TaNbO5 (Pm): which biaxial strain in the (010) plane gives a volume per atom of 13.822 Å³, to within 0.040 Å³? Calculations with PBE in VASP should answer this. Possible settings for the runs: -1, 0, +1 and +2 % only.

The first calculation, at 0 %, comes out at 14.104 Å³.

As the value is too high and stretching a crystal usually gives it more volume, the search moves to -1 %. This gives 13.848 Å³. That meets the target of 13.822 Å³ within tolerance. No further runs needed.